Which strain along [010] under uniaxial stress gives Sn2OF5 (C2/m) the wanted transverse strain

For Sn2OF5 (C2/m), the strain along [010] under uniaxial stress giving a transverse strain of −0.284 % within 0.060 % is sought by calculation (r2SCAN, VASP). The calculations can be done at -2.4, -1.2, +1.2 and +2.4 % and at no other settings.

First run at −2.4 %: 0.629 %.

The value is too high. A crystal that is stretched in one direction usually shrinks across it, so the search moves to +1.2 %, which gives −0.260 %. The target was −0.284 %, and this result is within tolerance. Done.